# Selecting from crystals of space group P3m1 by volume per atom

Which of 13 crystals of space group P3m1 has a volume per atom of 13.033 Å³, to within 0.600 Å³? To answer this, the volume per atom is calculated for one candidate at a time, with SevenNet-0 in SevenNet. The candidates, with their known mean atomic mass, are listed in the following table.

\begin{tabular}{lr}
\hline
candidate & mean atomic mass (u) \\
\hline
Al2GaBN4 & 23.8 \\
TaVN2 & 65.0 \\
Si2Ge3Sn3 & 78.8 \\
Ga3Sb2P & 80.6 \\
TiNbCN & 41.7 \\
In3P2N & 70.1 \\
In2Ag3Au3Sn & 140.3 \\
Sc3BN4 & 25.2 \\
Ta2NbCN2 & 82.5 \\
Co3NiSiSn & 63.7 \\
Al5GaP6 & 32.5 \\
Ce2YScO6 & 51.0 \\
Si5Ge6C & 49.0 \\
\hline
\end{tabular}

Since earlier results for crystals of space group P3m1 show the volume per atom mostly to be larger when the mean atomic mass is higher, the candidates are chosen with this in mind.

1. Starting with Ga3Sb2P, we obtain a volume per atom of 26.699 Å³.
2. The result is above the target. We therefore move to a lower mean atomic mass and take Al2GaBN4 (23.8 u), which gives 9.786 Å³.
3. Assuming a straight line through the last two results gives an estimated mean atomic mass of 34.7 u. Of the candidates still open, Al5GaP6, with 32.5 u, is closest. It gives 20.851 Å³.
4. From the last two results, a straight line suggests a mean atomic mass of about 26.4 u. The remaining candidate closest to this is Sc3BN4 (25.2 u), giving 12.726 Å³.

This crystal meets the requirement, and the search is complete.